Calculations with PBEsol in GPAW 26.7.0 were run one candidate at a time to find which of 11 crystals of space group P4_2/mnm had a formation energy of -0.358 eV/atom, within 0.060 eV/atom. Before the search began, we collected the volume per atom of each candidate from earlier calculations, as shown in the table.

| candidate | volume per atom (Å³) |
|---|---|
| CoSb2O6 | 11.258 |
| NiF2 | 10.905 |
| PdF2 | 13.517 |
| Ga3Co | 15.283 |
| MgTa2O6 | 11.435 |
| AsO2 | 10.966 |
| CdS | 25.885 |
| In3Co | 19.982 |
| Ga3Ru | 17.376 |
| Ga3Re | 18.320 |
| Zn2C | 12.168 |

The choice of the next candidate followed earlier results for crystals of space group P4_2/mnm, in which a larger volume per atom was mostly accompanied by a higher formation energy.

1. CoSb2O6 was taken first, and its formation energy came out at -1.325 eV/atom.
2. With the result too low, we chose Ga3Co, whose volume per atom of 15.283 Å³ was larger. Its calculation gave -0.311 eV/atom.

This was the crystal in question, found after two runs.